Which of 11 crystals that contain indium has an effective electron mass of 0.34 mₑ, within 0.02 mₑ? Calculations with RPBE in SIESTA, one candidate at a time, can find out. The structures themselves come from an earlier relaxation with PBEsol. Earlier calculations already give the minimum direct gap of each candidate, as the table shows.

```json
[
  {"candidate": "AlInCu2O4 (P-3m1)", "minimum direct gap (eV)": 1.4},
  {"candidate": "Y2Sc2InN5 (R3m)", "minimum direct gap (eV)": 1.2},
  {"candidate": "Al3InO6 (Cm)", "minimum direct gap (eV)": 3.5},
  {"candidate": "Ga3In2BN6 (P3m1)", "minimum direct gap (eV)": 0.8},
  {"candidate": "AlGa2InO6 (R3)", "minimum direct gap (eV)": 2.9},
  {"candidate": "Sc5InN6 (C2/m)", "minimum direct gap (eV)": 0.5},
  {"candidate": "YGa3In2N6 (P3m1)", "minimum direct gap (eV)": 0.8},
  {"candidate": "Sc2Ga3In3O12 (R3)", "minimum direct gap (eV)": 2.7},
  {"candidate": "AlGa2InS6 (R3)", "minimum direct gap (eV)": 1.4},
  {"candidate": "In5SbP4 (I-4)", "minimum direct gap (eV)": 0.7},
  {"candidate": "Sc3InO6 (Cm)", "minimum direct gap (eV)": 3.8}
]
```

Earlier results for crystals that contain indium show that those with a larger minimum direct gap mostly have a larger effective electron mass as well, which helps guide the choice.

Starting with AlGa2InS6, the calculation gives 0.12 mₑ. To bring the value up, a crystal with a larger minimum direct gap is chosen: Sc2Ga3In3O12, at 2.7 eV. It gives 0.29 mₑ. A linear estimate aims at a minimum direct gap of about 3.1 eV, and AlGa2InO6, at 2.9 eV, is the nearest candidate remaining. It gives 0.26 mₑ. That result for AlGa2InO6 does not fit the rule of thumb, showing that more than minimum direct gap is at play. More candidates remain to be tried. Since the value is below the target, Al3InO6 follows, its minimum direct gap of 3.5 eV being larger. It returns 0.35 mₑ. This crystal fits, and the search ends here.